The aim is to find, among 12 crystals that contain scandium, one whose effective electron mass comes to 3.5 mₑ, within 0.1 mₑ. I ran PBEsol in VASP 6.6.1 for one candidate at a time. The table below lists the band gap of each candidate, taken from earlier calculations.

| candidate | structure | band gap (eV) |
|---|---|---|
| YScInN3 | Pmmm | 0.74 |
| GdScO3 | Pnma | 3.28 |
| Sc5AlN6 | R32 | 0.55 |
| ScBN2 | Pmc2_1 | 1.21 |
| Y2Sc3In3N8 | Pm | 0.83 |
| Sc2AlGaAs4 | Amm2 | 0.47 |
| ScInN2 | Pna2_1 | 2.01 |
| ScAlGaBiO6 | R3 | 2.93 |
| ScAlCu2O4 | P-6m2 | 1.89 |
| YScGa4N6 | Cm | 2.67 |
| ScAlN2 | P2/m | 0.58 |
| ScCuSi2O6 | C2/c | 2.74 |

I chose candidates using a trend from earlier results for crystals that contain scandium. Within this group, a larger band gap is mostly accompanied by a larger effective electron mass.

For the first candidate, ScAlGaBiO6, I obtained 0.7 mₑ.

Too low. I picked GdScO3 next, with a larger band gap of 3.28 eV, and obtained 3.5 mₑ.

That matches the target of 3.5 mₑ within the tolerance, which makes this crystal the one sought. The search took two runs.